We wanted to find the biaxial strain in the (001) plane at which TiSiO4 (Cmmm) had a density of 4.055 g/cm³, give or take 0.008 g/cm³. For that we ran rigid-ion Morse in LAMMPS 22 Jul 2025. Only the settings -1.5, -0.75, 0, +0.75 and +1.5 % are admissible for the calculations.

Our first try was at -1.5 %, which came out at 4.210 g/cm³. Since stretching a crystal usually lowers its density, and our value was too high, we went to 0 % next. It came out at 4.134 g/cm³. We drew a straight line through the last two points, which hit the target near +1.56 %. We ran at +1.5 %, the closest setting we had, and got 4.057 g/cm³. So we had hit the target within the tolerance and stopped.